The aim is to find which of 12 crystals that contain zirconium has a mean nearest-neighbour distance of 2.293 Å, within 0.020 Å. The mean nearest-neighbour distance is calculated for one candidate at a time, with MACE-MPA-0 in MACE.

Each candidate's mean atomic mass is already available. The values are given below.

| candidate | structure | mean atomic mass (u) |
|---|---|---|
| La2ZrZnO6 | R-3 | 53.0 |
| Zr2HfTiSe8 | P-4m2 | 86.7 |
| ZrNbO4 | P2_1 | 41.4 |
| Zr2CS | P6_3/mmc | 56.6 |
| ZrVSe4 | Pc | 76.3 |
| ZrTiSn2O6 | P4/mmm | 47.3 |
| ZrHfTi2Si2Ge2 | Pm | 70.9 |
| BaZr2PbO6 | Amm2 | 62.3 |
| Zr4HfVN6 | Pm | 56.5 |
| ZrHfC2 | R3m | 73.4 |
| ZrSiGe2O8 | P-1 | 32.7 |
| SrZrSO2 | P4/mmm | 48.6 |

Among crystals that contain zirconium, a higher mean atomic mass mostly goes with a larger mean nearest-neighbour distance, as earlier results show. The search uses this to choose the next candidate. The first calculation is for La2ZrZnO6. It yields a mean nearest-neighbour distance of 2.163 Å. Since the result is too low, BaZr2PbO6 is chosen next for its higher mean atomic mass of 62.3 u. It yields 2.192 Å. Being below the target, this calls for a candidate with a higher mean atomic mass. ZrHfTi2Si2Ge2, at 70.9 u, gives 2.564 Å. The search ended after three runs without a match. The results so far and the rule that guided the search place the wanted crystal at a mean atomic mass between 62.3 u and 70.9 u. None of the untried candidates has a mean atomic mass in that interval. The closest result was that of BaZr2PbO6, at 2.192 Å.